# Screening crystals that contain sulfur by density

Of 10 crystals that contain sulfur, one is sought whose density is 4.571 g/cm³, within 0.060 g/cm³. Runs use mBEEF in VASP, one candidate after another. Known in advance for every candidate is its mean atomic mass, given here.

```json
[
  {"candidate": "SnS2 (Fd-3m)", "mean atomic mass (u)": 60.94},
  {"candidate": "CaWS4 (I4_1/a)", "mean atomic mass (u)": 58.69},
  {"candidate": "MgZnS2 (I-42d)", "mean atomic mass (u)": 38.45},
  {"candidate": "Bi2SO2 (Pnnm)", "mean atomic mass (u)": 96.40},
  {"candidate": "ZnAlSbS (R3m)", "mean atomic mass (u)": 61.55},
  {"candidate": "CdCu2SiSe2S2 (Fmm2)", "mean atomic mass (u)": 61.21},
  {"candidate": "LaSO (Cmce)", "mean atomic mass (u)": 62.32},
  {"candidate": "CdS (P3m1)", "mean atomic mass (u)": 72.23},
  {"candidate": "Ga2GeS (I-42d)", "mean atomic mass (u)": 61.03},
  {"candidate": "GaAg2BSe2S2 (C2)", "mean atomic mass (u)": 64.79}
]
```

In earlier results for crystals that contain sulfur, the density was mostly higher where the mean atomic mass was higher. This rule, limited to crystals that contain sulfur, informs the selection.

Starting with CdCu2SiSe2S2, the result is 4.861 g/cm³.

Since the value is too high, CaWS4 is chosen for its lower mean atomic mass of 58.69 u. Its result is 3.836 g/cm³.

That is too low, so next comes a crystal with a higher mean atomic mass: Ga2GeS, at 61.03 u. It gives 4.556 g/cm³.

This is the crystal in question, and the search ends.